**Which biaxial strain in the (001) plane gives ScOF (P2_1/c) the right minimum direct gap**

At which biaxial strain in the (001) plane does ScOF (P2_1/c) reach a minimum direct gap of 7.82 eV, within 0.01 eV? We answer that by running GLLB-SC calculations in GPAW 26.7.0. For the structures, we started from ones relaxed with r2SCAN. Keep in mind that the choices are -1, 0, +1 and +2 %. We can't do a run at any other setting.

The first run, at +2 %, gives 7.53 eV. Here the first run already used the outermost setting and landed too low. With only one side left to try, we take 0 %, and the result is 7.82 eV. That lands inside the tolerance around the target of 7.82 eV, so we stop.